Among 13 point defects in crystals that contain gallium, one with a maximum gap near the Fermi level of 1.095 eV (tolerance 0.050 eV) is sought. Each candidate is calculated in turn at the PBEsol level in the unnamed plane-wave code.

Values of distance to the site's neighbours for each candidate, from earlier calculations, are listed below.

```
candidate,crystal structure,defect,mean distance to neighbours (Å)
GaAgTe2,I-42d,6.25% As,2.472
Sc2GaInN4,R-3m,"Sn-doped, cell of 32 atoms",2.210
Al4Ga3P7,R3m,"Cd-doped, cell of 42 atoms",2.499
GaIn3P4,Amm2,"Al-doped, cell of 32 atoms",2.413
YGaO3,P6_3cm,"S-doped, cell of 30 atoms",2.200
GaAlP2,I-42d,"In-doped, cell of 32 atoms",2.502
AlGa2In2P5,Cm,"Mg-doped, cell of 30 atoms",2.495
Ga2O3,C2/m,"F-doped, cell of 30 atoms",2.098
LaGaS2O,Pbcm,"P-doped, cell of 40 atoms",2.249
Zn3Ga2Se6,R3,"S-doped, cell of 33 atoms",2.357
Ga4AsP3,Amm2,"Zn-doped, cell of 32 atoms",2.370
GaN,wurtzite,"Cu-doped, cell of 36 atoms",1.974
Ga2TeSe2,I4_1md,"Ge-doped, cell of 40 atoms",2.598
```

Earlier results for point defects in crystals that contain gallium show that those with a larger distance to the site's neighbours mostly have a smaller maximum gap near the Fermi level. This guides the choice of candidates.

The first candidate is S-doped Zn3Ga2Se6. Its maximum gap near the Fermi level comes out as 1.202 eV. Too high. Moving to a larger distance to the site's neighbours, the next run is Zn-doped Ga4AsP3 (distance to the site's neighbours 2.370 Å), with a result of 1.076 eV. With this result the target of 1.095 eV is met. This is the crystal sought.